# Which of the elemental crystals has the wanted shear modulus

We have 11 elemental crystals. We want one whose shear modulus is 117 GPa, give or take 5 GPa. Candidates are calculated one by one with vdW-DF-C09 in SIESTA.

The table shows the volume per atom for every candidate, taken from earlier calculations.

| candidate | structure | volume per atom (Å³) |
|---|---|---|
| Co | fcc | 10.442 |
| Pd | fcc | 14.524 |
| Rh | fcc | 13.602 |
| Si | R-3 | 18.289 |
| Al | fcc | 16.617 |
| Si | Cmcm | 22.132 |
| Fe | bcc | 10.931 |
| Mo | bcc | 15.461 |
| Si | Ia-3 | 18.557 |
| Ag | fcc | 16.796 |
| Ir | fcc | 14.184 |

Earlier results for elemental crystals show a pattern. Those with a larger volume per atom mostly have a lower shear modulus. This guides our choice.

Our first choice is Al. The calculation gives 33 GPa. That is too low. So we pick a crystal with a smaller volume per atom: Fe, whose volume per atom is 10.931 Å³. It gives 95 GPa. A smaller volume per atom should bring the value up. So we try Co, at 10.442 Å³. The result is 117 GPa. So this crystal is the one sought. We stop here.